# TaNbV (Imma): matching a target volume per atom by adjusting the biaxial strain in the (001) plane

This search asks which biaxial strain in the (001) plane gives TaNbV (Imma) a volume per atom of 16.86 Å³, within 0.01 Å³. The calculations are done with PET-OMat-S in UPET 0.3.1. Runs can be done at -2.25, -1.5, -0.75 and 0 %, but not at any setting in between or beyond.

At 0 %, the first result is 17.04 Å³. Physics helps here: stretching a crystal usually gives it more volume. As the current value is too high, we move to -0.75 %. The result is 16.95 Å³.

From a straight line through the two latest results, the target should be reached at about -1.50 %. Running at -1.5 %, the nearest option, gives 16.86 Å³. That falls close enough to 16.86 Å³, and the search is done.